Search among crystals that contain arsenic for a target minimum direct gap

A crystal with a minimum direct gap of 1.90 eV, to within 0.09 eV, is to be found among 14 crystals that contain arsenic. Each candidate is calculated in turn with PBEsol in VASP 6.6.1. The following table gives the known mean atomic mass of each candidate.

| candidate | structure | mean atomic mass (u) |
|---|---|---|
| Al3InSb3As | R3m | 79.50 |
| ZnSnAsP | I2_12_12_1 | 72.50 |
| Al3InAs4 | P-43m | 61.93 |
| SrMg2AsP | P3m1 | 48.43 |
| Al4As3P | P-43m | 45.46 |
| Al2BAsP2 | I-4m2 | 33.61 |
| Al5GaAs5P | Cm | 50.85 |
| ScAsO4 | I4_1/a | 30.65 |
| InB5As6 | Cm | 51.53 |
| NaSnAs | P6_3mc | 72.21 |
| Al2In6AsP7 | P3m1 | 64.66 |
| BaCdAs2O7 | P-1 | 46.51 |
| Al2In3As5 | Cm | 77.30 |
| GaIn2AsP2 | P3m1 | 72.71 |

Earlier results for crystals that contain arsenic show that those with a higher mean atomic mass mostly have a smaller minimum direct gap. This was used to guide the choice of candidates.

The first candidate is GaIn2AsP2, and its minimum direct gap comes out as 0.35 eV.

The last value lies below the target. Moving to a lower mean atomic mass, BaCdAs2O7 (46.51 u) is calculated, and 2.66 eV is obtained.

A straight line through the last two results puts the target at a mean atomic mass of about 55.13 u. Of the remaining candidates, InB5As6 comes closest with 51.53 u, and it gives 0.94 eV.

The straight line through the two latest results indicates a mean atomic mass of about 48.73 u. Among those left, SrMg2AsP, at 48.43 u, is nearest. It yields 1.85 eV.

The target 1.90 eV is thereby met, so this crystal was taken as the one looked for.